### Locating a prescribed minimum optical phonon frequency among crystals that contain molybdenum

We seek, among 12 crystals that contain molybdenum, one whose minimum optical phonon frequency is 128.0 cm⁻¹ within 5.0 cm⁻¹, calculating the minimum optical phonon frequency of one candidate at a time with PBEsol in VASP.

For each candidate, the bulk modulus is already available from earlier calculations:

| candidate | bulk modulus (GPa) |
|---|---|
| Na2MoSnO6 (R-3) | 139 |
| Nb2Mo (P-3m1) | 213 |
| TiCo2MoSi2 (Pmc2_1) | 231 |
| TiNbMo2 (Cmmm) | 210 |
| MoPbO3 (cubic perovskite) | 208 |
| AgMo (WC type) | 193 |
| VMoN2 (Pmm2) | 368 |
| CuPtMo2 (Pmm2) | 265 |
| Ta2MoCN2 (Amm2) | 325 |
| Nb2WMo (Cmmm) | 242 |
| TaNbMo2 (Heusler) | 242 |
| AlPtMo6 (Pm-3) | 268 |

The choice is guided by earlier results for crystals that contain molybdenum, in which those with a higher bulk modulus mostly also have a higher minimum optical phonon frequency.

For VMoN2, the first candidate, the minimum optical phonon frequency is 236.4 cm⁻¹. Too high. Next candidate, lower in bulk modulus: CuPtMo2 (265 GPa), with 90.1 cm⁻¹. The last two results, joined by a straight line, place the target near a bulk modulus of 292 GPa. AlPtMo6, with 268 GPa, comes nearest and gives 126.2 cm⁻¹. The result matches the target 128.0 cm⁻¹, so this is the crystal looked for. The search stops after three runs.